Task: find the biaxial strain in the (111) plane that brings the Fermi velocity of TiN (rock salt) to 6.988 ×10⁵ m/s (tolerance 0.020 ×10⁵ m/s). Method: PBEsol, program: Quantum ESPRESSO. Only the following settings are available for calculation: 0, +0.8, +1.6 and +2.4 %.

The search begins at 0 %, where the value is 7.327 ×10⁵ m/s. The first run lies at a limit of the range, and its result is too high. Only one direction is left. The run at +1.6 % gives 7.100 ×10⁵ m/s. A line through the last two points meets the target at about +2.39 %. The run at +2.4 %, the nearest setting, yields 6.988 ×10⁵ m/s. The result lies within the tolerance, and the search stops here, after three runs.